We look for the pressure at which SnO2 (rutile) has a band gap of 1.041 eV (to within 0.020 eV), using PBE in FLEUR. Structural relaxation was done separately, with PBEsol. Runs can be performed at 0, 1.5, 3 and 6 GPa, but not at any intermediate setting.

The first calculation, at 0 GPa, yields 0.955 eV. Our first choice was an extreme setting, and its result was too low. All remaining candidates therefore lie on one side, and 1.5 GPa comes next, with a result of 1.035 eV. The target is met at 1.5 GPa, with 1.035 eV, after two runs.